Effect of share of Ni replaced by Co on the lattice parameter a of Fe3Ni8Pt (Pmmm)

The question is at which share of Ni replaced by Co the lattice parameter a of Fe3Ni8Pt (Pmmm) reaches 3.628 Å, within 0.001 Å. We answer it with MACE-MPA-0 calculations in MACE. For this question, the choice is limited to 0, 3.12, 6.25 and 12.5 %, since those are the only settings at which runs are possible.

At 3.12 %, the result is 3.622 Å. The value is below the target. With only one point we cannot tell the direction, so we try 0 %, which gives 3.615 Å.

The last two runs suggest, by a straight line, a setting of about 5.8 %. At 6.25 %, the closest available, the result is 3.628 Å. This is acceptably close to the target of 3.628 Å, so the search is complete.